Screening crystals that contain arsenic for a specified transverse speed of sound

The question considered is which of 14 crystals that contain arsenic reaches a transverse speed of sound of 2.985 km/s, with a tolerance of 0.060 km/s. The transverse speed of sound is computed candidate by candidate, with PET-OMat-S in UPET.

Each candidate's mean nearest-neighbour distance has already been calculated. The values are given in the table below.

```json
[
  {"candidate": "Al5Ga2InAs6P2 (Pm)", "mean nearest-neighbour distance (Å)": 2.4491},
  {"candidate": "K4As3 (Cmcm)", "mean nearest-neighbour distance (Å)": 3.0258},
  {"candidate": "Al3InSbAsP2 (Pmm2)", "mean nearest-neighbour distance (Å)": 2.4749},
  {"candidate": "AlGaInAs3 (P6_3mc)", "mean nearest-neighbour distance (Å)": 2.5179},
  {"candidate": "Al5GaAs4P2 (Cm)", "mean nearest-neighbour distance (Å)": 2.4181},
  {"candidate": "In7As5P2 (R3m)", "mean nearest-neighbour distance (Å)": 2.6359},
  {"candidate": "Ga3In2As4P (I-4m2)", "mean nearest-neighbour distance (Å)": 2.5267},
  {"candidate": "InTlAsP (Pmm2)", "mean nearest-neighbour distance (Å)": 2.6374},
  {"candidate": "AlGaAsP (I2_12_12_1)", "mean nearest-neighbour distance (Å)": 2.4174},
  {"candidate": "Ga5InAs6 (P3m1)", "mean nearest-neighbour distance (Å)": 2.5019},
  {"candidate": "NiRhBiAs (P3m1)", "mean nearest-neighbour distance (Å)": 2.5686},
  {"candidate": "ScAlAs2 (R3m)", "mean nearest-neighbour distance (Å)": 2.5265},
  {"candidate": "InAs (zinc blende)", "mean nearest-neighbour distance (Å)": 2.6814},
  {"candidate": "Ga4SbAsP2 (R3m)", "mean nearest-neighbour distance (Å)": 2.4377}
]
```

For crystals that contain arsenic, earlier results indicate that mean nearest-neighbour distance and transverse speed of sound mostly move in opposite directions. Candidates with a larger mean nearest-neighbour distance are therefore expected to have a lower transverse speed of sound. The first calculation, for InTlAsP, yields 1.994 km/s. Since the result is below target, AlGaAsP is chosen for its smaller mean nearest-neighbour distance of 2.4174 Å. It gives 3.381 km/s. On a straight line through the last two points, the target corresponds to a mean nearest-neighbour distance of approximately 2.4802 Å. The nearest remaining crystal, Al3InSbAsP2 (2.4749 Å), gives 3.012 km/s. This value lies within the tolerance, which identifies the crystal sought. The search stops after three runs.